The candidates are 12 crystals of two elements, and the target is a band gap of 1.64 eV, within 0.20 eV. Calculations with PBE in SIESTA treat them one at a time. Geometries come from a separate, earlier relaxation with r2SCAN. The table gives the known mean atomic mass of every candidate.

| candidate | mean atomic mass (u) |
|---|---|
| AlAs (zinc blende) | 51.0 |
| WN2 (P-6m2) | 70.6 |
| ZrO2 (P2_1/c) | 41.1 |
| HfPd (Cmcm) | 142.5 |
| TaSi2 (P6_422) | 79.0 |
| Al2O3 (C2/m) | 20.4 |
| Ru3Mo (P3m1) | 99.8 |
| SnC (zinc blende) | 65.4 |
| TaAs (I4_1md) | 127.9 |
| SnC (P3m1) | 65.4 |
| Si11C5 (Pm) | 23.1 |
| Al2O3 (R3m) | 20.4 |

Within crystals of two elements, those with a higher mean atomic mass have mostly shown a smaller band gap in earlier results, and the selection follows this rule.

Calculation starts with Al2O3 (C2/m), whose band gap comes out at 4.73 eV.

The value is too high, which points to a higher mean atomic mass. The next candidate, Ru3Mo at 99.8 u, gives 0.00 eV.

Joining the last two points by a straight line gives about 72.3 u as the mean atomic mass for the target. Among those left, WN2 at 70.6 u is nearest, with a result of 1.15 eV.

With the result below the target, the search moves to a lower mean atomic mass and takes SnC (zinc blende) (65.4 u), which gives 0.95 eV.

With SnC (zinc blende), the result moved the wrong way, a sign that the mean atomic mass does not determine everything. The search proceeds nonetheless. The next candidate, AlAs, has a lower mean atomic mass of 51.0 u, chosen because the last result was too low. Its result is 1.52 eV.

The search therefore ends here, with this crystal as the one sought.